The aim is a mean nearest-neighbour distance of 2.4739 Å (tolerance 0.0005 Å) for Ga4In4As3P5 (Cm), to be reached by varying the strain along [010] under uniaxial stress. Calculations use SevenNet-l3i5 in SevenNet. Only the settings -0.8, 0, +0.8 and +1.6 % are admissible for the calculations.

The first run, at 0 %, gives 2.4674 Å.

+1.6 % is chosen next because the value is too low and stretching a crystal usually moves its atoms apart. This run gives 2.4736 Å.

No further adjustment is required, as this result meets the tolerance.